The share of Se replaced by S at which the volume per atom of GaCuSe2 (I-42d) comes to 20.9 Å³, within 0.2 Å³, is sought. Calculations were performed with r2SCAN in the unnamed plane-wave code. No settings other than 0, 25, 50, 75 and 100 % were considered in the calculations.

A first run is made at 50 %. It gives 20.1 Å³.

As the value is too low and a single run gives no direction, a further run at 75 % is required. It gives 19.3 Å³.

A straight line through the last two runs reaches the target at about 25 %. The nearest available setting is 25 %, which gives 21.0 Å³.

This value lies within the tolerance, so the search was concluded after three runs.